For ZrB2 (P6/mmm), the shear strain ε_xz is varied until the energy above the undeformed crystal is 10.0 meV/atom within 0.6 meV/atom. All runs use PBEsol in the unnamed code. The available settings are limited to +0.29, +0.57, +0.86, +1.14, +1.43, +1.71 and +2 %.

Starting at +0.57 % gives 1.1 meV/atom. The value so far is too low. Since the energy rises as the crystal is deformed further, the next run uses +0.86 %, which gives 2.5 meV/atom. Not far enough yet. A run further on, at +1.14 %, yields 4.4 meV/atom. Going further, to +1.71 %, gives 9.8 meV/atom. This is within the tolerance. The search is complete after four runs.